At which biaxial strain in the (100) plane does GeO2 (rutile) attain a mean nearest-neighbour distance of 1.899 Å, within 0.001 Å? The question was addressed by a series of PET-OMAD-S calculations in UPET. No settings other than -0.75, 0, +0.75 and +1.5 % are accessible in the calculations.

The search was started at -0.75 %, where a value of 1.876 Å was obtained. It is known that stretching a crystal usually moves its atoms apart. Because the current value is too low, 0 % was chosen next, and it yielded 1.883 Å.

From a straight line through the last two points, the target is expected at approximately +1.71 %, so the nearest available setting, +1.5 %, was used next, giving 1.899 Å. The target of 1.899 Å is thereby met within the tolerance, and the search was stopped.

For reference, the runs described above are tabulated below in order of execution.

| strain (%) | mean nearest-neighbour distance (Å) |
|---|---|
| -0.75 | 1.876 |
| 0 | 1.883 |
| 1.5 | 1.899 |